Finding the biaxial strain in the (0001) plane that gives NbN (NiAs type) the wanted Fermi velocity

To find the biaxial strain in the (0001) plane that brings the Fermi velocity of NbN (NiAs type) to 4.541 ×10⁵ m/s, within a tolerance of 0.010 ×10⁵ m/s, a sequence of PBEsol calculations was run with the unnamed code. Only the settings -2.4, -1.2, 0, +1.2 and +2.4 % are accessible to the calculations, which restricts the comparison to these points.

The opening run is made at 0 % and returns 4.770 ×10⁵ m/s. Being too high, the value calls for a second run to find the direction, and at -2.4 % this yields 4.545 ×10⁵ m/s. This value is within the tolerance of the target, so no further runs were needed, and the search was complete after two runs.